Among 11 crystals of space group Pm-3, one with a maximum zone-centre phonon frequency without LO shift of 385.48 cm⁻¹ is sought, within 6.00 cm⁻¹. The maximum zone-centre phonon frequency without LO shift comes from PBEsol runs in VASP, one candidate after the other. For every candidate the mean atomic mass is known in advance:

| candidate | mean atomic mass (u) |
|---|---|
| Ta6GeSn | 159.63 |
| Cr6InSi | 56.86 |
| IrMo7 | 107.98 |
| Ta6SiGe | 148.30 |
| IrW7 | 184.89 |
| NiRuMo6 | 91.93 |
| Cr6CdGe | 62.13 |
| Ta7Ir | 182.36 |
| V6PdPt | 75.89 |
| NaScPd6O8 | 52.15 |
| Ti7Ir | 65.91 |

Among crystals of space group Pm-3, a higher mean atomic mass has mostly gone with a lower maximum zone-centre phonon frequency without LO shift in earlier results. The choice follows this trend. Starting with NaScPd6O8 gives 613.87 cm⁻¹. The last result is too high. A higher mean atomic mass points to Ta6GeSn (159.63 u), which gives 197.62 cm⁻¹. By a straight line through the two latest results, the target lies near a mean atomic mass of 111.12 u. IrMo7, at 107.98 u, is nearest and gives 288.24 cm⁻¹. A straight line through the last two results puts the target at a mean atomic mass of about 52.56 u. Cr6InSi comes nearest among those left, at 56.86 u, and gives 382.38 cm⁻¹. A match. Search finished after four runs.